I am looking for a crystal among 11 crystals that contain hafnium whose minimum direct gap is 2.0 eV, within 0.2 eV. Each candidate is calculated in turn with HSE06@PBE in GPAW. The crystal structures had been relaxed with PBE before these calculations. For all candidates the mean atomic mass is known in advance:

```
candidate       structure  mean atomic mass (u)
ZrHfGeSnO8            I-4                    49
HfCd2PbO6            I4/m                    71
Cs4HfSnI12           R-3m                   131
HfC           zinc blende                    95
ZrHfGe2Se8             P2                    87
HfSi3GeSnN8            Pm                    40
HfPtSi       half-Heusler                   134
Hf2SiSnO8           I-4m2                    53
HfO2                 Pbca                    70
HfS2             I4_1/amd                    81
HfSnPb2O6             R3m                    81
```

Among crystals that contain hafnium, the mean atomic mass and the minimum direct gap have mostly moved in opposite directions in earlier results: where the mean atomic mass is higher, the minimum direct gap is usually smaller. The search uses this as a guide. I start with Hf2SiSnO8, which gives 5.1 eV. That is too high, so the next candidate should have a higher mean atomic mass: HfC, with 95 u. It gives 1.0 eV. A linear estimate from the last two results gives a mean atomic mass of about 85 u. The closest remaining candidate is ZrHfGe2Se8 (87 u). Its result is 1.4 eV. A straight line through the last two results puts the target at a mean atomic mass of about 75 u. Of those left, HfCd2PbO6 comes nearest (71 u). It gives 2.1 eV. The search is complete after four runs, since this crystal is the one that was looked for.